Among 9 crystals of space group P-31m that contain tellurium, the search is for one with a band gap of 0.97 eV within 0.04 eV, using r2SCAN+D3(BJ) calculations in VASP 6.6.1, one candidate at a time.

From earlier calculations, the mean nearest-neighbour distances of the candidates are as follows.

| candidate | mean nearest-neighbour distance (Å) |
|---|---|
| InSiTe3 | 2.568 |
| AlSnTe3 | 2.772 |
| ScSiTe3 | 2.556 |
| Hf2NbTe6 | 2.834 |
| AlPbTe3 | 2.829 |
| AlGeTe3 | 2.590 |
| GeBiTe3 | 2.670 |
| HfNb2Te6 | 2.815 |
| InGeTe3 | 2.629 |

For crystals of space group P-31m that contain tellurium, earlier results point to a link: a larger mean nearest-neighbour distance usually comes with a smaller band gap. The search uses this as a guide. For AlPbTe3, the first candidate, the band gap comes out as 0.00 eV. Since the result is below the target, the next candidate has a smaller mean nearest-neighbour distance. The choice is AlGeTe3 (2.590 Å), which gives 1.37 eV. According to a straight line through the last two points, a mean nearest-neighbour distance of about 2.660 Å should meet the target. The closest remaining choice, GeBiTe3 at 2.670 Å, gives 0.51 eV. The last two results, joined by a straight line, point to a mean nearest-neighbour distance near 2.627 Å. Next is InGeTe3, whose mean nearest-neighbour distance of 2.629 Å is closest, and it gives 0.76 eV. After four runs, the screen ends without a match. Going by the results so far and the rule that guided the search, the wanted crystal should have a mean nearest-neighbour distance between 2.590 Å and 2.629 Å, yet none of the untried candidates falls in that range. The closest result was that of InGeTe3, with 0.76 eV.